Which of these 8 crystals that contain zirconium has a mean nearest-neighbour distance of 2.71 Å, within 0.02 Å? We calculate the mean nearest-neighbour distance with optB88-vdW in SIESTA, one candidate at a time.

We do know one thing in advance: the mean atomic mass of each candidate, listed below.

| candidate | structure | mean atomic mass (u) |
|---|---|---|
| BaNaZrTaO6 | F-43m | 53 |
| ZrHfO4 | C2/m | 56 |
| ZrV2 | cubic Laves | 64 |
| Zr3HfSi8 | Amm2 | 56 |
| Zr5WN6 | C2/m | 60 |
| Sr3ZrTiRuO9 | P3m1 | 43 |
| KLaZr2O6 | P4/mmm | 46 |
| ZrHfPb2O6 | Pmm2 | 78 |

We can use what is known about crystals that contain zirconium. In earlier results, those with a higher mean atomic mass mostly had a larger mean nearest-neighbour distance, and we choose the next candidate accordingly.

We begin with KLaZr2O6, which gives 2.23 Å. That is too low, so we turn to a crystal with a higher mean atomic mass: ZrV2, with 64 u. It gives 2.75 Å. A linear estimate from the last two results points to a mean atomic mass near 63 u. The closest remaining candidate is Zr5WN6 (60 u), which gives 2.26 Å. After three runs, the search ends without a match. The results so far, together with the rule that guided the search, place the wanted crystal at a mean atomic mass between 60 u and 64 u, but none of the untried candidates falls in that range. The closest result was that of ZrV2, at 2.75 Å.